Pressure that gives Mn2CoNi (Pmmm) the wanted density

This run series determines the pressure at which the density of Mn2CoNi (Pmmm) reaches 8.682 g/cm³, within 0.030 g/cm³. Each run is an MEAM calculation in LAMMPS. The available settings are limited to 0, 4, 8 and 12 GPa.

The starting setting is 0 GPa. The calculated value there is 8.181 g/cm³. The current value is too low. It is known that pressure raises the density. The search therefore moves to 8 GPa, which gives 8.532 g/cm³. A straight line through the last two runs reaches the target at about 11.4 GPa. The nearest available setting is 12 GPa. The run at 12 GPa gives 8.691 g/cm³. This value lies within the tolerance. The search is complete after three runs.